I want to find the biaxial strain in the (001) plane at which AlCl3 (C2/m) has a mean nearest-neighbour distance of 2.322 Å, to within 0.001 Å. The runs use PBE+D3(BJ) in VASP 6.6.1. Runs are possible only at the following settings: -2.25, -1.5, -0.75 and 0 %.

First run: at 0 %, the value is 2.329 Å. So far the result is too high. It is known that stretching a crystal usually moves its atoms apart. That points to -1.5 % as the next setting, and it gives 2.319 Å.

A straight line through the last two runs reaches the target at about -1.05 %. The nearest available setting is -0.75 %, which gives 2.324 Å. Between -1.5 % and -0.75 % the result passes the target of 2.322 Å, but neither of these two neighbouring settings lands within the tolerance. The nearest result is 2.324 Å, from -0.75 %. A straight-line estimate puts the target at about -1.05 %.